Target: a formation energy of −0.8326 eV/atom, give or take 0.0500 eV/atom. Candidates: 11 crystals that contain niobium. Method: MACE-MPA-0 in MACE 0.3.16, one crystal per run. Earlier calculations give the mean nearest-neighbour distance for each candidate, as follows.

| candidate | structure | mean nearest-neighbour distance (Å) |
|---|---|---|
| TiNbMo2N4 | Cm | 2.09 |
| NbNi2Ge | Pmmn | 2.48 |
| Hf3Nb3C5 | Cm | 2.18 |
| Ta2Nb4C3 | Cm | 2.19 |
| TaNbVN3 | Pm | 2.15 |
| ScNb2 | P6_3/mmc | 2.82 |
| NbNiMo2 | Heusler | 2.69 |
| NaCaHfNbO6 | F-43m | 2.18 |
| Hf5NbC6 | C2/m | 2.30 |
| TaNbC2 | R-3m | 2.24 |
| Ta2NbMoC4 | Cmm2 | 2.25 |

Earlier results on crystals that contain niobium link the two properties. Where the mean nearest-neighbour distance is larger, the formation energy is mostly higher as well, and this guides which candidate to try.

The first crystal calculated is TaNbVN3. Result: −0.9730 eV/atom. Too low. So next a crystal with a larger mean nearest-neighbour distance: Ta2Nb4C3, whose mean nearest-neighbour distance is 2.19 Å. It gives −0.5646 eV/atom. The result is above the target, so we move to a smaller mean nearest-neighbour distance. Hf3Nb3C5 has 2.18 Å and gives −0.8083 eV/atom. With −0.8083 eV/atom, Hf3Nb3C5 is within the tolerance. Done after three runs.